Progress report: biaxial strain in the (001) plane and the band gap of InAgW2O8 (P2/c)

The aim of this search is the biaxial strain in the (001) plane that brings the band gap of InAgW2O8 (P2/c) to 1.734 eV within 0.007 eV. All runs use PBEsol in Quantum ESPRESSO 7.5. Runs are possible only at -2.4, -1.6, -0.8 and 0 %, so the answer has to come from these settings.

At 0 % I get 1.875 eV. Since the first value, taken at one end of the available settings, was too high, the remaining candidates all lie on a single side. Next comes -0.8 %, and it gives 1.826 eV. A straight line through the last two runs reaches the target at about -2.30 %. The nearest available setting is -2.4 %, which gives 1.732 eV. Since this is within the tolerance, no further runs were needed.